At which pressure does the lattice parameter c of CoRuSi4 (R-3m) come to 39.2943 Å, within 0.0500 Å? This is answered by r2SCAN calculations carried out in VASP 6.6.1. The settings available for runs are limited to 0, 5, 10, 15 and 20 GPa.

The calculation at 0 GPa yields 39.8023 Å.

It is known that pressure usually shortens the lattice parameters. With the current value too high, 10 GPa was therefore chosen next, and 39.2899 Å was obtained.

This result lies within the tolerance of the target value, so no further runs were made.